In this exercise, the density of states near the Fermi level of 9 crystals that contain indium is calculated one candidate at a time, using revPBE in GPAW, until one comes within 0.01 states/eV per atom of 0.08 states/eV per atom.

For every candidate, the mean atomic mass is already known and is given in the following table.

| candidate | structure | mean atomic mass (u) |
|---|---|---|
| InAuPtSn | F-43m | 156.4 |
| InBP2 | P3m1 | 46.9 |
| InPd | CsCl type | 110.6 |
| InPt3 | Cu3Au type | 175.0 |
| In2Pt | antifluorite | 141.6 |
| Mg3In | Cu3Au type | 46.9 |
| InSb | CsCl type | 118.3 |
| InRh | CsCl type | 108.9 |
| BeInAs | P6_3/mmc | 66.3 |

Previous work on crystals that contain indium shows that a higher mean atomic mass mostly comes with a higher density of states near the Fermi level, which gives us a sensible order in which to try the candidates. The search begins with InPd, for which the result is 0.40 states/eV per atom. The result is above the target, so we move to a crystal with a lower mean atomic mass. We choose InBP2 (46.9 u), which gives 0.08 states/eV per atom. That is within the tolerance, so the search ends here after two runs.